I want to find which of the 10 crystals of space group R-3m reaches a formation energy of -0.4059 eV/atom, within 0.1000 eV/atom. To answer this I calculate one candidate at a time with PBE in the unnamed plane-wave code.

From earlier calculations I already have the mean nearest-neighbour distance of every candidate. They are listed here.

| candidate | mean nearest-neighbour distance (Å) |
|---|---|
| Cu3Ir | 2.58 |
| Y3InN4 | 2.42 |
| LaCuO2 | 1.97 |
| NbW | 2.82 |
| LaTaP2Br2 | 2.67 |
| Ca3Zn2O5 | 2.29 |
| Mn3Fe3O8 | 1.98 |
| GeSnN2 | 2.32 |
| ScAlN2 | 2.13 |
| ScNbC2 | 2.25 |

Among crystals of space group R-3m, a larger mean nearest-neighbour distance has mostly gone with a higher formation energy in earlier results, so I chose the next candidate on that basis. The first calculation, for Y3InN4, gives a formation energy of -1.1940 eV/atom. Below the target, so next comes LaTaP2Br2, whose mean nearest-neighbour distance is larger at 2.67 Å. It gives -0.5310 eV/atom. The straight line through the last two results meets the target near a mean nearest-neighbour distance of 2.72 Å, so I ran NbW, whose mean nearest-neighbour distance of 2.82 Å is the closest left. It gives 0.4118 eV/atom. After three runs, I have no candidate to propose. The results and the rule I followed point to a mean nearest-neighbour distance between 2.67 Å and 2.82 Å for the wanted crystal, yet every untried candidate lies outside that range. Of the crystals computed, LaTaP2Br2 came closest, with -0.5310 eV/atom.